PBE0 calculations in VASP, one candidate at a time, are used to find which of 11 crystals of space group I-4 reaches a band gap of 2.27 eV within 0.09 eV. All crystal structures had been relaxed with r2SCAN prior to these calculations. Each candidate's mean atomic mass is available beforehand:

| candidate | mean atomic mass (u) |
|---|---|
| Sc2CdTe4 | 101.82 |
| MgCdGe2As4 | 72.71 |
| TiHg2Se4 | 109.28 |
| AlAsS4 | 38.36 |
| InAsS4 | 53.00 |
| MgAg2SnSe4 | 84.33 |
| AlGaAg2Te4 | 102.86 |
| Cd2SiGeP4 | 56.18 |
| Sc2CdS4 | 47.22 |
| Cd2SiGeAs4 | 78.15 |
| GaAsS4 | 45.48 |

The choice is guided by earlier results for crystals of space group I-4: those with a higher mean atomic mass mostly have a smaller band gap.

For InAsS4, the first candidate, the band gap is 3.84 eV. The result exceeds the target. Next is Sc2CdTe4, with a higher mean atomic mass of 101.82 u, which yields 2.97 eV. To lower the result, the next candidate has a higher mean atomic mass: TiHg2Se4 at 109.28 u, yielding 2.03 eV. A linear estimate places the target near a mean atomic mass of 107.38 u. The closest remaining candidate, AlGaAg2Te4 at 102.86 u, yields 2.15 eV. The search ends without a match. The results so far and the guiding rule place the wanted mean atomic mass between 101.82 u and 102.86 u, but no untried candidate falls in this interval. The closest result is that of AlGaAg2Te4, at 2.15 eV.